Here the biaxial strain in the (11-20) plane is varied until the volume per atom of SiO2 (P3_121) comes to 12.952 Å³, allowing 0.040 Å³ either way. Each run is a BKS calculation in LAMMPS 22 Jul 2025. Only the following settings can be run: 0, +1, +2 and +3 %.

I started at +3 %, which gives 13.460 Å³. The value so far is too high. Since stretching a crystal usually gives it more volume, the next setting to try is +1 %, which gives 12.948 Å³. That counts as a match for the target, and the search is finished after two runs. For reference, interpolation between the runs puts exactly 12.952 Å³ at about +1.02 %.